For Ga5As4P (Imm2), we look for the biaxial strain in the (001) plane at which the volume per atom comes to 22.84 Å³, allowing 0.05 Å³ either way. We use PBEsol in VASP for each calculation. One practical point before we go on: calculations can be done only at -1.5, 0, +1.5 and +3 %.

We start at 0 % and get 22.13 Å³.

The current result is too low. We can use what we know, namely that stretching a crystal usually gives it more volume, to pick +3 % as the next setting. It gives 22.82 Å³. Good, that lies within the tolerance of the target value. The search ends here.